At which thickness of a hydrogen-capped film with (110) faces does the electron affinity of SiC (zinc blende) reach 2.47 eV, within 0.01 eV? Calculations with PBE0@PBE in GPAW 26.7.0 answer this question. Structural relaxation preceded the calculations and was done with LDA. Only the following settings are available for the runs: 4.6, 6.1, 7.7 and 9.2 Å.

Starting at 6.1 Å, the calculation yields 2.06 eV. Since the value is too low and the direction is not yet known, a second run follows at 4.6 Å, giving 1.89 eV. At 7.7 Å, on the opposite side, the result is 2.45 eV. Moving further in the same direction, to 9.2 Å, yields 2.47 eV. This lies within the tolerance, and the search ends here.